## Which of the films with (001) faces that contain molybdenum has the wanted density of states near the Fermi level

The search covers 9 films with (001) faces that contain molybdenum and seeks a density of states near the Fermi level of 0.641 states/eV per atom, within 0.030 states/eV per atom. Each step is one r2SCAN calculation in VASP 6.6.1.

Each candidate's mean nearest-neighbour distance, as found in earlier calculations, is given in the table.

```
candidate      crystal structure    film  mean nearest-neighbour distance (Å)
W3Mo2(001)                  C2/m  10.0 Å                               2.6476
Ta2Mo5(001)               I4/mmm  11.1 Å                               2.7119
Ba2MoO4(001)              I4/mmm   6.7 Å                               2.2534
AlMoB(001)                  Cmcm   6.2 Å                               2.1568
HfMo2Si6(001)               C222  19.5 Å                               2.5334
Co2MoB4(001)                Immm   6.2 Å                               1.9284
Mo(001)                      bcc   7.8 Å                               2.6521
NiRuMo(001)                 C2/m   6.0 Å                               2.3955
Pt2Mo(001)                  Immm  12.4 Å                               2.7161
```

Earlier results for films with (001) faces that contain molybdenum show that those with a larger mean nearest-neighbour distance mostly have a higher density of states near the Fermi level. This guides the choice.

First candidate: Co2MoB4(001), with 0.580 states/eV per atom. The result is below the target. A larger mean nearest-neighbour distance is needed, so AlMoB(001) (2.1568 Å) comes next and gives 0.656 states/eV per atom. With this result the target 0.641 states/eV per atom is met, and this crystal is the answer.